We look for the pressure that gives KSnI3 (cubic perovskite) a lattice parameter a of 6.1926 Å, within 0.0300 Å, using PET-MAD-S 1.6 calculations in UPET 0.3.1. For this exercise, the available settings are limited to 0, 2, 4, 6 and 8 GPa.

A first calculation at 8 GPa yields 5.6602 Å.

So far the result is too low, and it is known that pressure usually shortens the lattice parameters. The search therefore continues with 6 GPa and obtains 5.7464 Å.

Since the last step did not go far enough, we continue to 4 GPa and get 5.8478 Å.

The last step went the right way but not far enough, so the next run is at 0 GPa. It gives 6.1864 Å.

That is close enough to 6.1926 Å to lie within the tolerance, so the search stops after four runs.